**Screening crystals that contain antimony for a target volume per atom**

The question was which of these 13 crystals that contain antimony has a volume per atom of 13.82 Å³, give or take 0.70 Å³. I ran the candidates one by one with PET-OMat-S in UPET.

The mean atomic mass is already known for every candidate. Here it is:

```
candidate	structure	mean atomic mass (u)
Al2BiSb	P-4m2	96.2
In4SbAs2P	Cmmm	95.2
In4SbAs3	P3m1	100.7
InBSb2	P-4m2	92.3
B4Sb2AsN	R3m	47.0
Zn3Ga3SbAs2S3	Cm	64.4
Al6Sb5P	Pm	66.8
Sr2AgAuSb2	P-6m2	120.6
Sb3N5	Cmcm	54.4
GaIn7Sb7As	R3m	112.5
GePbSb2TeSe4	Cm	107.4
AlGa2InSb4	R3m	96.0
GaIn2SbAs2	P3m1	95.2
```

Earlier results for crystals that contain antimony show that those with a higher mean atomic mass mostly have a larger volume per atom. I used that to pick the next candidate. I started with GaIn2SbAs2, which gave 30.02 Å³. Too high. Next was B4Sb2AsN, with a lower mean atomic mass of 47.0 u. The result was 14.45 Å³. That matches 13.82 Å³ within the tolerance. This is the one. It took two runs.